### Screening crystals that contain tin for a given maximum zone-centre phonon frequency without LO shift

Using MACE 0.3.16 with MACE-MPA-0, we calculate the maximum zone-centre phonon frequency without LO shift of one candidate at a time until one of the 8 crystals that contain tin comes within 20.0 cm⁻¹ of 394.3 cm⁻¹.

From earlier calculations we already know the volume per atom of every candidate. These values are collected in the following table.

```
candidate	structure	volume per atom (Å³)
CuAu2Sn	Heusler	18.21
Si2SnPbO8	Imm2	10.86
SrInSn	Pnma	31.28
Mg2HfSnO6	R3	11.76
ZrSiSnC	Pmn2_1	16.80
Sr2ZrSnO6	Pmm2	14.34
Si3Sn13	P3m1	32.50
Si5Ge5Sn2	P3m1	23.86
```

We can use what is known about crystals that contain tin. In earlier results, those with a larger volume per atom mostly had a lower maximum zone-centre phonon frequency without LO shift, and we choose the next candidate accordingly. We begin with ZrSiSnC, which gives 645.3 cm⁻¹. Too high. We therefore choose Si5Ge5Sn2, with a larger volume per atom of 23.86 Å³, and obtain 387.2 cm⁻¹. So this crystal fits the target within the tolerance, and we stop here.